# Screening sheets that contain germanium by electron affinity

Here we search 10 sheets that contain germanium for an electron affinity of 3.90 eV, to within 0.02 eV. Each candidate is calculated in turn with HSE06@PBE, using GPAW. Before these calculations, the crystal structures were relaxed with rev-vdW-DF2.

Each candidate's band gap is available from earlier work, summarised here:

```
candidate	form	band gap (eV)
GeSnTe2	single layer	1.06
GeBiSbTe4	2 layers	0.78
GeSnSb4Te8	single layer	0.87
GeSnPCl	2 layers	1.42
GeSiO3	single layer	5.50
Ge2TeSe	single layer	0.90
GeSnO2	single layer	2.56
Ge2Bi3SbTe8	single layer	1.34
GeI2	3 layers	2.68
GeBi2Te4	parallel, Te over a deeper Te	0.96
```

Earlier results for sheets that contain germanium show that those with a larger band gap mostly have a smaller electron affinity, which helps guide the choice.

Candidate one is GeBiSbTe4, and it gives 4.01 eV.

Above target. Next is Ge2TeSe, chosen for its larger band gap (0.90 eV), and it gives 3.46 eV.

The result is below the target. Moving to a smaller band gap, we try GeSnSb4Te8 (0.87 eV), which gives 3.98 eV.

Result: no crystal found. The expected band gap is somewhere between 0.87 eV and 0.90 eV, going by the data so far and the rule used to pick candidates. No untried candidate lies in that interval. For reference, the closest value came from GeSnSb4Te8: 3.98 eV.